## NbBi2O6 (Pbca): adjusting pressure to reach a target density of states near the Fermi level

This search concerns NbBi2O6 (Pbca): which pressure gives a density of states near the Fermi level of 0.379 states/eV per atom, within 0.005 states/eV per atom? Each run is an LDA calculation in VASP. The geometries were taken from an earlier relaxation with r2SCAN. The settings available for the runs are 0, 5, 10 and 20 GPa, and no others.

We start at 0 GPa and get 0.447 states/eV per atom.

The value from the first run, made at the extreme setting, is too high. With only one direction left, we take 10 GPa next. The result is 0.381 states/eV per atom.

This meets the target of 0.379 states/eV per atom within the tolerance. The search is complete.